Search over strain along [11-20] under uniaxial stress for a given volume per atom of MgZn2CdS4 (P3m1)

The question is which strain along [11-20] under uniaxial stress brings the volume per atom of MgZn2CdS4 (P3m1) to 21.05 Å³, with a tolerance of 0.01 Å³. It is answered with PBE+D3(BJ)+U calculations in VASP 6.6.1. The available settings are limited to -1.5, -0.75, 0, +0.75 and +1.5 %.

The initial run is at +1.5 %. It gives 21.17 Å³. So far the result is too high. It is known that stretching a crystal usually gives it more volume. This points to 0 % as the next setting, and it gives 21.06 Å³. This is within the tolerance, and the search ends here.